Finding a crystal with a chosen density of states near the Fermi level among crystals that contain tungsten

Using Quantum ESPRESSO with r2SCAN, we calculate the density of states near the Fermi level of one candidate at a time until one of the 11 crystals that contain tungsten comes within 0.030 states/eV per atom of 0.313 states/eV per atom. The crystal structures were relaxed beforehand with a different method, PBEsol. We do know one thing in advance: the mean atomic mass of each candidate, listed below.

\begin{tabular}{lrr}
\hline
candidate & structure & mean atomic mass (u) \\
\hline
TiW & Cmmm & 116 \\
Ta4WCN4 & P3m1 & 98 \\
WMo2 & I4/mmm & 125 \\
WP2 & C2/m & 82 \\
Nb4WCN4 & P3m1 & 62 \\
ZrTa3WC5 & Cm & 88 \\
WC & WC type & 98 \\
NbW3 & P4/mmm & 161 \\
TaW3 & Fm-3m & 183 \\
WN & P6\_3/mmc & 99 \\
NiW & P4/mmm & 121 \\
\hline
\end{tabular}

Among crystals that contain tungsten, a higher mean atomic mass has mostly gone with a higher density of states near the Fermi level in earlier results. This tells us where to look first.

1. For TaW3, our first candidate, the calculation gives 0.378 states/eV per atom.
2. Since we are above the target, we move to a lower mean atomic mass. The candidate is NbW3 (161 u), and it gives 0.368 states/eV per atom.
3. Too high. We therefore choose WMo2, with a lower mean atomic mass of 125 u, and obtain 0.507 states/eV per atom.
4. This is a reminder that mean atomic mass is only a guide. The result for WMo2 went the wrong way, and the search goes on. Since we are above the target, we move to a lower mean atomic mass. The candidate is WN (99 u), and it gives 0.310 states/eV per atom.

The answer is WN: its 0.310 states/eV per atom meets the target, and we needed four runs to find it.